Here is the question. At which biaxial strain in the (001) plane does the in-plane stress of BaSrHf2O6 (P4/mmm) reach 6.8 GPa, within 0.7 GPa? We answer it with PBE calculations in GPAW 26.7.0. Nothing between the listed points is computed. The available settings are -2, -1, +1 and +2 %.

The search begins at −1 %, which gives −3.9 GPa. The value came out too low. What we know is that more stretching needs more tensile stress. So +2 % is the sensible next step. It gives 6.6 GPa. This is close enough to 6.8 GPa. We are done, after two runs.